Calculations with PET-OMat-S in UPET are used to find, among 12 crystals of space group C2/m, a crystal with a Young's modulus of 162 GPa, within 10 GPa. The candidates are treated one at a time. Earlier calculations provide the formation energy for every candidate. These values are collected below.

\begin{tabular}{lr}
\hline
candidate & formation energy (eV/atom) \\
\hline
Ni2Cu3 & 0.016 \\
Ti5MoN6 & -1.526 \\
Ni3Pd2 & 0.032 \\
Nb6C5N & -0.609 \\
Ir3RuSi8 & -0.455 \\
HfTi3C4 & -0.865 \\
Mg6Sb2AsP & -0.357 \\
Hf6TaB7 & -0.451 \\
Fe5SnN6 & 0.361 \\
Ti2Ta3C5 & -0.798 \\
Hf2TaNb2C5 & -0.771 \\
CoNi2B3 & -0.269 \\
\hline
\end{tabular}

The choice of candidates draws on earlier results for crystals of space group C2/m, which indicate that a higher formation energy mostly goes together with a lower Young's modulus. As the first candidate, Ni2Cu3 is calculated, yielding a Young's modulus of 181 GPa. The result is above the target, which points to a crystal with a higher formation energy. For Ni3Pd2, with a formation energy of 0.032 eV/atom, the value obtained is 166 GPa. This crystal is therefore the one that was sought, and the search ends after two runs.